We want to know the pressure for which the volume per atom of SiSnPb4 (P3m1) comes to 38.997 Å³ within 0.200 Å³. Calculations with optB88-vdW, carried out in CP2K 2026.2, will tell us. You are limited to the settings 0, 1.5, 3 and 4.5 GPa, and no runs can be made at values in between.

Our first run is at 4.5 GPa, and it comes out at 34.631 Å³. Our current result is too low, and we know that pressure lowers the volume per atom. This tells us which side of the range to search, and the next run, with 1.5 GPa, gives 37.226 Å³. Fitting a straight line through the last two runs, we expect the target at about −0.5 GPa, so the next run is at 0 GPa, the nearest possible setting. It gives 39.021 Å³. This meets the target of 38.997 Å³ within the tolerance, and the search is complete.